**Looking through films that contain sulfur for a given ionisation energy**

Among 11 films that contain sulfur, I searched for one with an ionisation energy of 7.2 eV, within 0.1 eV. The calculations used PBE in VASP, one candidate per run. Each candidate's mean nearest-neighbour distance is known from earlier calculations, as follows:

\begin{tabular}{lrrr}
\hline
candidate & crystal structure & film & mean nearest-neighbour distance (Å) \\
\hline
Cd3TeSeS(11-20) & P3m1 & 8.8 Å & 2.6082 \\
AgGaS2(110) & I-42d & 6.1 Å & 2.3046 \\
Al2SeS(100) & Pmn2\_1 & 3.7 Å & 2.2864 \\
SnPbSeS(11-20) & R3m & 8.5 Å & 2.7203 \\
Li2SO4(100) & P2\_1/c & 8.1 Å & 1.6136 \\
Cd5Se2S3(11-20) & R3m & 6.4 Å & 2.5387 \\
Zn3SO2(110) & Cmc2\_1 & 5.2 Å & 1.9933 \\
Ba2S3(110) & I4\_1md & 4.3 Å & 2.6374 \\
Zn3Cd2S5(11-20) & R3m & 6.0 Å & 2.3620 \\
PbSnS2(10-10) & R-3m & 3.6 Å & 2.6087 \\
Hg3TeSeS(11-20) & P3m1 & 6.7 Å & 2.6319 \\
\hline
\end{tabular}

Earlier results tell us something about films that contain sulfur. When the mean nearest-neighbour distance is larger, the ionisation energy is mostly lower. I relied on that.

SnPbSeS(11-20) came first. Its ionisation energy is 4.5 eV. Too low, so I picked Zn3SO2(110), whose mean nearest-neighbour distance is smaller at 1.9933 Å. Its result is 6.3 eV. From the last two runs, a linear estimate gives a mean nearest-neighbour distance of roughly 1.6298 Å. Li2SO4(100) has 1.6136 Å, the nearest of those left. The result is 7.2 eV. That matches the target of 7.2 eV. The search ends with this crystal, after three runs.